We go through 8 crystals of two elements one at a time, computing the mean nearest-neighbour distance with PBEsol in the unnamed code, until one lands within 0.0100 Å of 2.4133 Å. Each candidate comes with a known mean atomic mass, as follows:

| candidate | mean atomic mass (u) |
|---|---|
| ZrO2 (Pbca) | 41.1 |
| RhIr3 (P-6m2) | 169.9 |
| TaRu (P4/mmm) | 141.0 |
| AgRh3 (P4/mmm) | 104.2 |
| SiGe2 (C222_1) | 57.8 |
| Ag8Sn (I4/mmm) | 109.1 |
| Al2Os (Pnma) | 81.4 |
| Al3Te4 (Fd-3m) | 84.5 |

Earlier results for crystals of two elements show that those with a higher mean atomic mass mostly have a larger mean nearest-neighbour distance. This guides the choice of candidates.

We start with ZrO2 and get 2.0507 Å. Too low. We pick AgRh3 with a higher mean atomic mass of 104.2 u and obtain 2.6530 Å. The linear estimate from the last two results points to a mean atomic mass near 79.1 u. The closest remaining candidate is Al2Os, at 81.4 u. Result: 2.5798 Å. The result lies above the target. Next is SiGe2, whose mean atomic mass is lower (57.8 u), and it yields 2.4266 Å. The search stops here after four runs. The results so far and the search rule put the wanted mean atomic mass between 41.1 u and 57.8 u, but none of the untried candidates falls in that range. The closest result is 2.4266 Å for SiGe2.